Setting strain along [110] under uniaxial stress to reach a chosen volume per atom in ScInN2 (P4/mmm)

For ScInN2 (P4/mmm), the question is which strain along [110] under uniaxial stress yields a volume per atom of 12.172 Å³, within 0.005 Å³. The answer is sought through r2SCAN calculations performed with VASP 6.6.1. The runs were restricted to -1, -0.5, 0, +0.5 and +1 %, and no other settings can be evaluated.

The first run, at 0 %, gives 12.120 Å³.

At this stage the result is too low. It is known that stretching a crystal usually gives it more volume. The search therefore moves to +1 %, where the value is 12.174 Å³.

With this result inside the tolerance, the search stops.